# Locating a crystal with a specified density among crystals that contain sulfur

Among 10 crystals that contain sulfur, we look for one whose density lies within 0.08 g/cm³ of 6.76 g/cm³. The calculations use GPAW at the PBE+D3(BJ) level, one candidate at a time. The mean atomic mass of each candidate is already known and is listed below.

| candidate | structure | mean atomic mass (u) |
|---|---|---|
| In4SeS3 | P-3m1 | 79.30 |
| HfTiS4 | P2/m | 59.10 |
| Hf3SeS5 | P3m1 | 86.08 |
| GaAgSeS | Pm | 72.16 |
| Al4TeSe2S | P3m1 | 53.19 |
| BiSb3Te3S3 | Cm | 105.32 |
| ZrPtSe2S2 | C2/m | 84.73 |
| W3SnSe5S3 | P3m1 | 96.77 |
| BiSbS2Br2 | Pmn2_1 | 92.44 |
| Hf3V2Se8S2 | P3m1 | 88.88 |

The choice of candidate is guided by earlier results for crystals that contain sulfur: in these, the mean atomic mass and density mostly rise together, so a higher mean atomic mass points to a higher density. We begin with HfTiS4, which gives 4.94 g/cm³. The result lies below the target. We therefore move to a higher mean atomic mass and try ZrPtSe2S2 (84.73 u), which gives 6.72 g/cm³. That matches the target within the tolerance, and the search stops.